The question is at which biaxial strain in the (001) plane the in-plane stress of La2Ga5In5Ni (I-4m2) reaches -1.75 GPa, within 0.20 GPa. It is answered by calculations with PBE in the unnamed code. At settings other than -1.6, -0.8, +0.8 and +1.6 %, no runs could be done.

At +1.6 %, the first calculation yields 1.47 GPa. It is known that more stretching needs more tensile stress. With the current value too high, the search therefore moves to +0.8 %, where the result is 0.77 GPa. By a linear estimate based on the last two runs, the target lies at about -2.08 %. The next run is therefore at -1.6 %, with the result -1.62 GPa. The deviation from the target is now within the tolerance, and the search is concluded.

Each of the runs discussed above appears in the table below, in order of execution.

| strain (%) | in-plane stress (GPa) |
|---|---|
| 1.6 | 1.47 |
| 0.8 | 0.77 |
| -1.6 | -1.62 |